Tuning the mean nearest-neighbour distance of Ti2N (rutile) by biaxial strain in the (110) plane

This search determines the biaxial strain in the (110) plane that brings the mean nearest-neighbour distance of Ti2N (rutile) to 2.0430 Å, within 0.0020 Å. Calculations use PBEsol and are performed in the unnamed code. Runs are available only at the following settings: -3, -2, -1 and 0 %.

The initial calculation at 0 % yields 2.0578 Å. The current result is too high. It is known that stretching a crystal usually moves its atoms apart. Accordingly, −1 % is chosen next. Result: 2.0432 Å. This is within the tolerance, and the search ends.